**Target minimum direct gap for AlInO3 (R3c): a search over biaxial strain in the (0001) plane**

Question: what biaxial strain in the (0001) plane gives AlInO3 (R3c) a minimum direct gap of 2.30 eV, within 0.02 eV? The runs below use PBEsol as implemented in SIESTA. Available settings: -2, -1, 0, +1 and +2 %. Calculations at other settings are not possible.

At -1 %, the result is 2.48 eV. This is too high. A single run does not tell me the direction, so I add a run at -2 % and get 2.56 eV. The linear estimate from the last two runs is about +1.2 %. I run the closest setting, +1 %, and get 2.30 eV. That is within the tolerance, so the search ends here.